We look for a crystal with a density of 2.907 g/cm³, within 0.070 g/cm³, among 12 crystals of space group Cmc2_1, calculating one candidate after another with PBEsol in ABINIT 10.8.3. The mean atomic mass of each candidate is already known, and is listed below.

| candidate | mean atomic mass (u) |
|---|---|
| Si2N2O | 20 |
| Na2SiO3 | 20 |
| Cs2Se3 | 101 |
| Na2GeO3 | 28 |
| CsRbSe3 | 91 |
| BaZnF4 | 46 |
| Na2VO3 | 24 |
| Ti2N2O | 28 |
| Ge2N2O | 38 |
| Rb2Se3 | 82 |
| NaSi2N3 | 20 |
| Ga2BP3 | 41 |

Previous results for crystals of space group Cmc2_1 suggest a useful rule: where the mean atomic mass is higher, the density is mostly higher too. The search makes use of this. The first candidate is Ge2N2O, with a density of 4.534 g/cm³. Too high, so we turn to a lower mean atomic mass, choosing Si2N2O (20 u), which gives 2.782 g/cm³. That is too low, so the next candidate should have a higher mean atomic mass: Na2VO3, with 24 u. It gives 2.881 g/cm³. With that result, the search has found its crystal, after three runs.